The task is to find a crystal among 9 crystals that contain sodium whose Young's modulus is 29.87 GPa. A deviation of 3.00 GPa is allowed. We calculate one candidate after another with AM05 in VASP.

Earlier calculations give the mean nearest-neighbour distance of every candidate. These values are listed below.

| candidate | structure | mean nearest-neighbour distance (Å) |
|---|---|---|
| NaPt2 | cubic Laves | 2.794 |
| NaHO | P2_1/m | 1.424 |
| NaLiSe | half-Heusler | 2.800 |
| NaCu2 | cubic Laves | 2.670 |
| NaLi2AgSe2 | P-4m2 | 2.717 |
| NaBr | NiAs type | 3.033 |
| NaHO | Cmcm | 1.424 |
| NaBr | rock salt | 3.000 |
| NaBr | P6_3/mmc | 2.916 |

Earlier data on crystals that contain sodium help here. In these, the Young's modulus is mostly lower where the mean nearest-neighbour distance is larger. This tells us which candidate to try. The first candidate is NaLi2AgSe2. Its Young's modulus comes out as 39.27 GPa. The result is above the target. The next candidate should have a larger mean nearest-neighbour distance. We take NaLiSe, whose mean nearest-neighbour distance is 2.800 Å. It gives 31.59 GPa. This crystal meets the tolerance. The search ends after two runs.